### Choosing the share of As replaced by P for a wanted bulk modulus of AlAs (zinc blende)

The bulk modulus of AlAs (zinc blende) should come to 79.5 GPa, within 0.7 GPa. Runs with PBEsol in VASP search for the share of As replaced by P that gives it. Settings are limited to 0, 25, 50, 75 and 100 %.

First run at 0 %: 72.4 GPa.

The opening run took the outermost setting and fell short of the target. This leaves a single direction open. Moving to 50 % gives 79.4 GPa. That is close enough to the target of 79.5 GPa, and the search stops after two runs.